## The formation energy of crystals of space group Pm and the search for a target value

Among 13 crystals of space group Pm, we looked for a formation energy of -1.223 eV/atom, within 0.060 eV/atom. The formation energy was computed with PBEsol in VASP for one candidate at a time. Below, the candidates are listed with their known mean atomic mass.

| candidate | mean atomic mass (u) |
|---|---|
| CuAg5Bi2 | 128 |
| Zr2SiN4 | 38 |
| CoRu3Si3Ge | 65 |
| MnFe3NiPt | 79 |
| Al3GaSbAs2P | 57 |
| Li4H8I3ClO4 | 26 |
| Ge2Sn2SeS3 | 70 |
| AgPt | 151 |
| Ni2PdIrSi2Ge2 | 77 |
| ZrHfTi2Si8 | 49 |
| SiSnPbC | 92 |
| La3Y3Ta2O14 | 58 |
| Ti2CoPdSi4 | 47 |

For crystals of space group Pm, earlier results show that the formation energy is mostly higher where the mean atomic mass is higher. The search made use of this.

The first candidate is SiSnPbC. Its formation energy is 0.884 eV/atom. The result exceeds the target. Li4H8I3ClO4, with its lower mean atomic mass of 26 u, gives -1.292 eV/atom. A linear estimate places the target near a mean atomic mass of 28 u. The closest remaining candidate is Zr2SiN4, with 38 u, which gives -1.242 eV/atom. This crystal meets the target of -1.223 eV/atom, and the search ends.